At which biaxial strain in the (100) plane does the in-plane stress of P2Se5 (Fdd2) reach -0.5 GPa, within 0.1 GPa? We answer this with calculations using PBEsol in VASP 6.6.1. Only the settings -2.4, -1.2, +1.2 and +2.4 % can be used for the runs, so we have to pick from this list.

The calculation at -1.2 % comes first and gives -0.2 GPa. So far the value is too high. Here some physics helps: more stretching needs more tensile stress. Following that, we try -2.4 % and get -0.5 GPa. We have hit the target of -0.5 GPa closely enough, so no more runs are needed. In total the search took two runs.